**Crystals that contain palladium screened for a target band gap**

Out of 10 crystals that contain palladium, one with a band gap of 1.983 eV is wanted, within 0.070 eV. The band gap of each candidate is calculated separately, with HSE06@PBE in GPAW 26.7.0. Structural relaxation was done in advance with rev-vdW-DF2, and these calculations start from the relaxed structures.

Below is a table of the candidates and their known mean atomic mass.

| candidate | structure | mean atomic mass (u) |
|---|---|---|
| PdPtSe3S | P2_1 | 95 |
| PdPtS4 | P2_1/c | 72 |
| PdPtSe2S2 | Pc | 87 |
| PdBr2 | C2/c | 89 |
| PdSe2O5 | C2/c | 43 |
| PdBrCl | P2/c | 74 |
| PdPtSe2S2 | P-1 | 87 |
| PdPtSe4 | P2_1/c | 103 |
| PdSeO3 | P2_1/m | 47 |
| PdCl2 | C2/c | 59 |

Earlier results for crystals that contain palladium show that those with a higher mean atomic mass mostly have a smaller band gap. This guides the choice of candidates.

A first calculation for PdSeO3 gives a band gap of 2.550 eV. That is too high. A candidate with a higher mean atomic mass is needed, so PdCl2 (59 u) comes next and gives 2.250 eV. A linear estimate from the last two results places the target near a mean atomic mass of 70 u. The closest remaining candidate is PdPtS4 (72 u), which gives 1.110 eV. After three runs, the search ends without a match. The results so far, together with the rule that guided the search, place the wanted crystal at a mean atomic mass between 59 u and 72 u. None of the remaining candidates falls in that range. The closest result was that of PdCl2, at 2.250 eV.